Among 12 crystals that contain phosphorus, the one with a transverse speed of sound of 3.97 km/s is to be found, to within 0.10 km/s. The candidates are calculated one at a time in CP2K with PBE+D4.

The table below gives the volume per atom for each candidate, as obtained in earlier calculations.

```
candidate,structure,volume per atom (Å³)
In4SbAsP2,P-4m2,28.76
Al2PN,Pmc2_1,14.62
Al3SbAsP,Cm,23.80
Al2SbP,P-4m2,24.39
InP,wurtzite,25.77
In3SbP2,P3m1,28.76
Al3AsP2,Imm2,21.10
AlP,wurtzite,20.28
Al3AsP2,I-4m2,21.11
GaP,rock salt,16.57
GaBP2,R3m,15.61
In3SbAsP,Cm,29.70
```

From earlier results it is known that, for crystals that contain phosphorus, the transverse speed of sound is mostly lower when the volume per atom is larger. This rule, which is limited to crystals that contain phosphorus, is followed here.

To begin with, the transverse speed of sound of In3SbAsP is calculated. It is 2.15 km/s. The result lies below the target. For this reason AlP is taken next, as its volume per atom is smaller (20.28 Å³). A value of 4.46 km/s is obtained. From the last two results, a straight line suggests a volume per atom of about 22.28 Å³. The candidate closest to this is Al3AsP2 (I-4m2), with 21.11 Å³, and a value of 4.02 km/s is found. This crystal is therefore the one that was looked for, and the search is complete.